Which of 14 crystals of two elements has a volume per atom of 12.1 Å³, within 0.9 Å³? Candidates were calculated one at a time with r2SCAN+D4 in VASP. The table below lists the known mean atomic mass of each candidate.

| candidate | structure | mean atomic mass (u) |
|---|---|---|
| MgCl2 | Pmma | 32 |
| LiAg | P4/mmm | 57 |
| Al3Cu | C2/m | 36 |
| GaSb | zinc blende | 96 |
| InAs | wurtzite | 95 |
| KBr | rock salt | 60 |
| KBr | zinc blende | 60 |
| NaF | rock salt | 21 |
| HgSb | Pbca | 161 |
| MgAg | CsCl type | 66 |
| SiO2 | I4_1/amd | 20 |
| GaBi | zinc blende | 139 |
| CdSe | NiAs type | 96 |
| GaAs | zinc blende | 72 |

The candidates were ordered using earlier results for crystals of two elements: in those, a higher mean atomic mass mostly meant a larger volume per atom.

For KBr (zinc blende), the first candidate, the volume per atom came out as 49.5 Å³.

Since the value exceeded the target, SiO2, with its lower mean atomic mass of 20 u, was taken next, giving 8.5 Å³.

By a straight line through the last two points, the target lay at a mean atomic mass of about 24 u. Among the remaining candidates NaF was nearest (21 u) and gave 11.9 Å³.

That result was within the tolerance, and the search among the crystals ended with this one.